We determine the thickness of a film with (110) faces for which the surface energy of InN (rock salt) comes to 1.564 J/m², within 0.005 J/m², by a sequence of calculations with MACE-MPA-0 in MACE. At settings other than 4.9, 6.6, 8.2 and 9.8 Å, no runs could be done.

The calculation at 8.2 Å serves as a starting point and gives 1.488 J/m².

The result falls short of the target, and one run alone does not show which way the setting should change. A second run at 4.9 Å gives 1.563 J/m². The result therefore agrees with the target of 1.564 J/m² within the tolerance, and no further run is needed.